The task was to find a crystal with a density of 3.8 g/cm³, within 0.1 g/cm³, among 10 crystals of space group R-3c. Calculations used AM05 in SIESTA, one crystal after another. Each candidate came with a known mean atomic mass, shown below.

| candidate | mean atomic mass (u) |
|---|---|
| Y2Se3 | 83 |
| AlBO3 | 17 |
| Pd2RuBi3 | 157 |
| TiBO3 | 21 |
| Ga2O3 | 37 |
| LaAlO3 | 43 |
| YAlO3 | 33 |
| Sc2Se3 | 65 |
| LuBO3 | 47 |
| In2Se3 | 93 |

We relied on a trend seen in crystals of space group R-3c. Where the mean atomic mass was higher, the density was mostly higher too. The next candidate was picked on that basis.

The search began with Y2Se3, which gave 4.9 g/cm³. That was too high. So a crystal with a lower mean atomic mass came next: Sc2Se3, with 65 u. It gave 4.5 g/cm³. From the last two results, a straight line pointed to a mean atomic mass near 34 u. We took YAlO3, whose mean atomic mass was 33 u. It gave 5.4 g/cm³. YAlO3 did not follow the rule. Its result moved away from the target. Mean atomic mass alone did not decide the outcome. We continued. Since the value is too high, the search moves to a lower mean atomic mass. The choice is AlBO3 (17 u), which gives 3.6 g/cm³. A linear estimate placed the target at a mean atomic mass of about 19 u. Among the remaining crystals, TiBO3 was closest at 21 u. It came out at 3.8 g/cm³. That result lay within the tolerance. This was the crystal looked for, found after five runs.